Using r2SCAN+D3(BJ) in VASP 6.6.1, we calculated the mean nearest-neighbour distance for one candidate at a time in order to find which of 15 crystals that contain silver reaches 1.57 Å within 0.05 Å.

The mean atomic mass, which is already known for every candidate, is listed below.

| candidate | structure | mean atomic mass (u) |
|---|---|---|
| AgCSN | P2_1/m | 41.49 |
| Ag6AsPS6 | R3 | 67.53 |
| AgCNO | P2_1/m | 37.47 |
| ZnAg2SiH8 | P3m1 | 26.44 |
| Ca3Ag3SbP2 | P-6 | 69.73 |
| InAgO2 | P4/mmm | 63.67 |
| GaAgSeS | R3m | 72.16 |
| Ag2TeO3 | Pma2 | 65.22 |
| Ag2O | Pn-3m | 77.25 |
| AgGaS2 | P-6m2 | 60.43 |
| AgAuS2 | C2/m | 92.24 |
| Ga2Ag2TeSe3 | P3m1 | 89.96 |
| LiAg2Sb | Heusler | 86.11 |
| LiAg3Cl4 | Pm-3m | 59.04 |
| Ag2C2SN2O | Pm | 39.48 |

Earlier data for crystals that contain silver suggest that the mean atomic mass and the mean nearest-neighbour distance vary together: where the mean atomic mass is higher, the mean nearest-neighbour distance is mostly larger as well. The choice of candidates followed this pattern.

We began with LiAg3Cl4, for which the mean nearest-neighbour distance was calculated to be 2.72 Å.

With the result above the target, the search moved to ZnAg2SiH8, whose mean atomic mass is lower at 26.44 u, and obtained 1.60 Å.

This crystal thus satisfies the target of 1.57 Å and concludes the search.